The goal is the pressure that brings the lattice parameter a of CdCu2SnSe4 (I-42m) to 5.80 Å, with a tolerance of 0.01 Å. The runs use r2SCAN in VASP. We can run calculations only at 0, 1, 2 and 4 GPa.

Starting at 0 GPa, the calculation gives 5.86 Å. The current result is too high, and pressure usually shortens the lattice parameters. The next run therefore uses 2 GPa and yields 5.80 Å. This lies within the tolerance of the target, so the search ends here.